## Finding the pressure at which K3IO (Pm-3m) reaches a given volume per atom

This search looked for the pressure that brought the volume per atom of K3IO (Pm-3m) to 26.005 Å³, with a tolerance of 0.200 Å³, using r2SCAN in GPAW. The workflow allowed runs at 0, 2, 4 and 6 GPa and at no other settings.

A first calculation was made at 0 GPa. The result was 29.685 Å³.

The run left the value too high. As pressure lowers the volume per atom, the setting was moved to 2 GPa, and the result was 27.502 Å³.

A linear estimate from the last two runs put the target at about 3.4 GPa, so the next run was made at the nearest available setting, 4 GPa. It gave 25.973 Å³.

The result lay close enough to the target of 26.005 Å³, so the search stopped here.